We want to find the biaxial strain in the (001) plane that brings the volume per atom of Li4AgF5 (C2/m) to 9.64 Å³, give or take 0.01 Å³, using PET-MAD-S 1.6+D3(BJ) in UPET. Runs can be done at -1.5, -0.75, 0, +0.75 and +1.5 %, but not at any setting in between or beyond.

At 0 %, the first result is 9.49 Å³. So far the value is too low. Since stretching a crystal usually gives it more volume, the next setting to try is +0.75 %, which gives 9.56 Å³. A straight line through the last two runs reaches the target at about +1.61 %. The nearest available setting is +1.5 %, which gives 9.64 Å³. This run at +1.5 %, with 9.64 Å³, is close enough to 9.64 Å³, and the search ends here after three runs.